The aim is to find the pressure that brings the volume per atom of AlInP2 (R3m) to 22.809 Å³, within 0.030 Å³. This is done by a sequence of calculations with PBEsol in VASP. The settings open to calculation are restricted to 0, 0.5, 1 and 2 GPa.

The first run, at 1 GPa, gives 22.521 Å³.

Because the current result is too low and pressure lowers the volume per atom, the search proceeds to 0.5 GPa. The value found there is 22.665 Å³.

A straight line drawn through the last two points meets the target at about 0.00 GPa. The next run is carried out at the nearest available setting, 0 GPa, with the result 22.811 Å³.

With this result the target of 22.809 Å³ is reached within the tolerance, and the search is ended.